### Crystals of space group Cmmm with a prescribed volume per atom

Which of 13 crystals of space group Cmmm reaches a volume per atom of 14.79 Å³, within 0.70 Å³? Each candidate is calculated in turn with PBE in the unnamed plane-wave code. Each candidate's mean atomic mass, known beforehand, is given below.

```
candidate  mean atomic mass (u)
Si3GeO8                    23.7
B3C2                       11.3
Y3C2                       58.1
Mg4H                       19.6
LiH5                        2.0
AlRu                       64.0
Be2SbCl                    43.8
Zr3TiC4                    46.2
PbC                       109.6
SrRhB3                     44.6
Sc3H2                      27.4
TiMoGe4                    72.4
ZnTe3O                     92.8
```

Since earlier results for crystals of space group Cmmm mostly pair a higher mean atomic mass with a larger volume per atom, the search is steered accordingly. First, AlRu is calculated, giving 15.73 Å³. Since the result lies above the target, the next candidate should have a lower mean atomic mass. The choice is Y3C2 (58.1 u), giving 20.83 Å³. Contrary to the rule of thumb, Y3C2 lies further from the target, which shows that the mean atomic mass does not decide alone. The search continues. Since the result is too high, Sc3H2 is taken next, with its lower mean atomic mass of 27.4 u. It gives 14.59 Å³. The crystal sought is thus found, its value meeting the target of 14.79 Å³ within the tolerance.